Using VASP and r2SCAN, we search for the strain along [111] under uniaxial stress at which TaCo3 (Cu3Au type) reaches a Fermi velocity of 2.98 ×10⁵ m/s within 0.01 ×10⁵ m/s. Calculations are available only at the following settings: -3, -1.5, 0, +1.5 and +3 %.

A first calculation at +1.5 % returns 2.89 ×10⁵ m/s.

So far the value is below the target. A second point at +3 % gives 2.84 ×10⁵ m/s.

Drawing a straight line through the last two points gives an estimate of about -1.2 %. We run the nearest setting, -1.5 %, and get 2.96 ×10⁵ m/s.

Moving further in the same direction, to -3 %, we obtain 2.98 ×10⁵ m/s.

Here the result meets the target within the tolerance, and the search is complete after four runs.

The table below lists every run described above, in the order in which it was made.

```
strain (%)	mean Fermi velocity (×10⁵ m/s)
1.5	2.89
3	2.84
-1.5	2.96
-3	2.98
```